Among 13 films that contain manganese, the question is which has a surface energy of 1.775 J/m², within 0.050 J/m². To answer it, candidates are calculated in turn with PBEsol in GPAW.

The following table collects the mean nearest-neighbour distance of the candidates from earlier calculations.

```
candidate,crystal structure,film,mean nearest-neighbour distance (Å)
MnMo(010),Cmmm,12.7 Å,2.5418
MnRh(110),CsCl type,6.3 Å,2.5424
MnAl(110),P4/mmm,3.9 Å,2.5702
Mn2Co2SiGe(11-20),P-6m2,4.0 Å,2.4266
MnSe(001),rock salt,10.5 Å,2.5782
Mn2Ga5(100),P4/mbm,13.0 Å,2.5569
MnZn2Au(110),P4/mmm,5.9 Å,2.6320
YMnSi(100),P4/nmm,7.7 Å,2.4840
MnFeCoPt(110),P4mm,6.0 Å,2.4521
MnCo2Si(110),Heusler,7.9 Å,2.3569
MnGa(001),P2_13,9.4 Å,2.4592
NbMn(010),Cmmm,11.1 Å,2.5346
MnAlAu2(110),Heusler,4.4 Å,2.6947
```

Within films that contain manganese, the surface energy has mostly been lower where the mean nearest-neighbour distance is larger, according to earlier results. This rule, limited to films that contain manganese, steers the choice of candidates. First calculated is MnAlAu2(110), and the result is 1.183 J/m². Since the result lies below the target, we turn to a crystal with a smaller mean nearest-neighbour distance. This is MnZn2Au(110), at 2.6320 Å, and it gives 1.453 J/m². Joining the last two results by a straight line, the target falls at a mean nearest-neighbour distance of roughly 2.5572 Å. Among those left, Mn2Ga5(100) with 2.5569 Å is nearest, and its result is 1.378 J/m². With Mn2Ga5(100) the value moved away from the target. The mean nearest-neighbour distance is a useful guide but not a complete one, so we continue. Since the result lies below the target, we turn to a crystal with a smaller mean nearest-neighbour distance. This is YMnSi(100), at 2.4840 Å, and it gives 1.787 J/m². The search ends with this crystal, after four runs.